Searching crystals that contain copper for a wanted Debye temperature

Here the search runs over crystals, not settings: 11 crystals that contain copper, each calculated in turn with PET-OMat-S in UPET 0.3.1, until one has a Debye temperature of 673.48 K within 7.00 K. This table lists the known mean atomic mass of each candidate.

\begin{tabular}{lrr}
\hline
candidate & structure & mean atomic mass (u) \\
\hline
Ni2CuAg3Sn2 & Pm & 92.7 \\
TiCoCu2Se4 & I-42m & 68.7 \\
ZnCdCu4Ge2Se8 & Amm2 & 75.6 \\
CoCu5AgPt & Pmm2 & 85.0 \\
Li2CuSn & F-43m & 49.0 \\
Li2FeCuO4 & I-4m2 & 24.7 \\
CuPtIr & P3m1 & 150.3 \\
NiCuSn3 & P3m1 & 95.7 \\
InCuAuBi & P3m1 & 146.1 \\
NiCu2Ag & Pmm2 & 73.4 \\
CuCl & zinc blende & 49.5 \\
\hline
\end{tabular}

We can use a trend from earlier results: in crystals that contain copper, a higher mean atomic mass usually comes with a lower Debye temperature.

Candidate one is CuPtIr, and its Debye temperature is 321.94 K.

The result is below the target, so we move to a lower mean atomic mass. The crystal TiCoCu2Se4, at 68.7 u, gives 184.91 K.

The rule of thumb fails for TiCoCu2Se4: its result moved away from the target. The mean atomic mass is not the whole story, so we go on. Since the value is too low, the next candidate has a lower mean atomic mass: Li2FeCuO4 with 24.7 u, giving 670.39 K.

This crystal meets the target within the tolerance, and the search ends after three runs.